Selection of crystals of space group I-42d by entropy at 298 K

The search looked for an entropy at 298 K of 7.12 J/(K·mol of atoms), within 1.00 J/(K·mol of atoms), among 11 crystals of space group I-42d. Each candidate was calculated in turn in UPET at the PET-OMAD-S level.

The mean nearest-neighbour distance of each candidate, known from earlier calculations, was as follows.

```
candidate  mean nearest-neighbour distance (Å)
MgGeP2                                  2.3812
Be2TeSe                                 2.2852
MgGeN2                                  1.9252
NaPN2                                   1.8356
Cd2TeSe                                 2.6847
ZnSnAs2                                 2.4944
BeSnP2                                  2.2597
BeSnSb2                                 2.5318
CO2                                     1.3937
GaAgTe2                                 2.6665
LiGaSe2                                 2.4400
```

Among crystals of space group I-42d, a larger mean nearest-neighbour distance had mostly gone with a higher entropy at 298 K in earlier results. The choice was guided by this.

The calculation for ZnSnAs2, the starting candidate, gave 37.19 J/(K·mol of atoms).

Since the value exceeded the target, the next candidate was NaPN2, with a smaller mean nearest-neighbour distance of 1.8356 Å. Its result was 14.35 J/(K·mol of atoms).

The value lay above the target, so CO2, with a smaller mean nearest-neighbour distance (1.3937 Å), followed. It gave 7.00 J/(K·mol of atoms).

As this crystal met the target of 7.12 J/(K·mol of atoms), it was taken as the result of the search.